## Searching crystals of space group P-6m2 for a target density of states near the Fermi level

Which of these 11 crystals of space group P-6m2 has a density of states near the Fermi level of 0.758 states/eV per atom, within 0.020 states/eV per atom? I calculated the density of states near the Fermi level with PBE+D3 in CP2K 2026.2, one candidate at a time. Known mean atomic mass of the candidates:

```
candidate   mean atomic mass (u)
Cu3AsP                     59.31
CdHgSbF                   113.44
Cu3BiP                     86.12
Cu3SbP                     68.67
La2CuAgSi2                 84.23
CdHgAsF                   101.73
Hg3AsP                    141.53
CdHgBiF                   135.24
GaAuTeSe                  118.32
Cd3AsP                     88.63
CdHgPF                     90.74
```

The choice follows a trend seen earlier among crystals of space group P-6m2, where a higher mean atomic mass mostly goes with a lower density of states near the Fermi level.

I began with CdHgBiF and got 0.237 states/eV per atom. Too low. I moved to La2CuAgSi2, whose mean atomic mass is lower at 84.23 u, and got 0.631 states/eV per atom. By a straight line through the two latest results, the target lies near a mean atomic mass of 67.79 u. So next is Cu3SbP, at 68.67 u: 0.689 states/eV per atom. Below the target, so I went to a lower mean atomic mass. Cu3AsP (59.31 u) gives 0.771 states/eV per atom. That is close enough to 0.758 states/eV per atom, so the search ends with this crystal.